### Finding the thickness of a hydrogen-capped film with (110) faces that gives SiC (zinc blende) a chosen electron affinity

For SiC (zinc blende), the electron affinity depends on the thickness of a hydrogen-capped film with (110) faces. The search seeks an electron affinity of 2.145 eV, within 0.040 eV. The calculations use GPAW 26.7.0 with HSE06@PBE. All structures were first relaxed with PBE. The values were then calculated on these structures. Runs can be made at 4.6, 7.7, 10.8 and 13.9 Å only.

At 10.8 Å, the first result is 2.901 eV.

This lies above the target. To find the direction, a run at 13.9 Å follows. It yields 3.029 eV.

The step went the wrong way. At 7.7 Å, on the other side, the value is 2.668 eV.

The direction was right, but the step was too short. A run at 4.6 Å follows. The result is 2.141 eV.

This is within the tolerance, and the search ended.